To find out at which share of O replaced by As the lattice parameter c of Nb2WMoO8 (Pmmm) equals 8.205 Å to within 0.060 Å, a series of PBEsol calculations was run in VASP. Only the settings 0, 4.17, 6.25 and 12.5 % were available for the runs.

I started with a run at 0 %, which gives 6.985 Å. A value below the target was obtained in the first run, which used a setting at one end of the range. The search is therefore continued on the one remaining side, with 6.25 %. The result is 7.301 Å. Because the last step was in the right direction but too small, 12.5 % was tried next, further along, and it gives 8.208 Å. This value is sufficiently close to the target, and so no further runs were needed. From interpolation between the runs, the setting that gives exactly 8.205 Å is about 12.48 %.